# Which share of Se replaced by S brings GaIn3Se4 (single layer) to the wanted lattice parameter b

At which share of Se replaced by S does GaIn3Se4 (single layer) reach a lattice parameter b of 6.60 Å, within 0.01 Å? I worked this out with PBEsol calculations in GPAW 26.7.0. The setup allows runs at 0, 25, 62.5, 75 and 100 %, but not at any other setting.

At 62.5 %, the first result was 6.63 Å.
Too high, but with only one run I couldn't tell which way to move. A second run at 25 % gave 6.74 Å.
The last two runs, joined by a straight line, point to roughly 73 %. I used 75 %, the closest available, and it gave 6.60 Å.
This lands close enough to the target of 6.60 Å, and the search ended after three runs.

Below is a table of all the runs described above, in the order I made them.

<table>
<tr><th>share replaced (%)</th><th>b (Å)</th></tr>
<tr><td>62.5</td><td>6.63</td></tr>
<tr><td>25</td><td>6.74</td></tr>
<tr><td>75</td><td>6.60</td></tr>
</table>